**Crystals that contain nitrogen: screening by minimum direct gap**

The aim is a minimum direct gap of 2.065 eV, within 0.100 eV, among 11 crystals that contain nitrogen. Each candidate gets its own PBE+D3 calculation in Quantum ESPRESSO 7.5. Before these calculations, all crystal structures had been relaxed with PBE. For guidance, the table gives the known mean atomic mass of every candidate.

| candidate | mean atomic mass (u) |
|---|---|
| Sn3N4 (I-43d) | 59 |
| MgZn2N2 (P-3m1) | 37 |
| BNO2 (Pmm2) | 14 |
| Al3InN4 (Pm) | 31 |
| BC2N (Pmm2) | 12 |
| Si2Ge3PbN8 (Pm) | 42 |
| GaInN2 (P3m1) | 53 |
| Si2GeN4 (Cc) | 26 |
| BN (wurtzite) | 12 |
| SiGe5N8 (I-4) | 36 |
| GaN (wurtzite) | 42 |

Guiding the choice: in earlier results for crystals that contain nitrogen, those with a higher mean atomic mass mostly had a smaller minimum direct gap.

First candidate: BN, with a minimum direct gap of 8.235 eV. With the value too high, GaInN2 comes next for its higher mean atomic mass of 53 u, and it gives 0.211 eV. Below target, so the next pick is Si2Ge3PbN8, whose mean atomic mass, 42 u, is lower. Result: 1.204 eV. A linear estimate from the last two results places the target near a mean atomic mass of 32 u. The closest remaining candidate is Al3InN4 (31 u), which gives 1.986 eV. Found it. This crystal meets the tolerance after four runs.